This search looks for the share of Na replaced by K that brings the lattice parameter a of NaBr (rock salt) to 6.1230 Å, with a tolerance of 0.0300 Å, using PBEsol calculations run in Quantum ESPRESSO 7.5. The available settings for this search are 0, 25, 50, 75 and 100 %, so the answer has to be taken from these alone.

The first run, at 100 %, gives 6.5276 Å. Since the value from the first run is too high and that run already used the end of the range, every remaining candidate lies on one side. The next candidate, 75 %, gives 6.4111 Å. That moved in the right direction, though not far enough. Continuing to 25 % gives 6.1216 Å. Since this matches the target of 6.1230 Å within the tolerance, no further runs are needed.

The complete set of runs, in order of execution, is given in the table that follows.

| share replaced (%) | a (Å) |
|---|---|
| 100 | 6.5276 |
| 75 | 6.4111 |
| 25 | 6.1216 |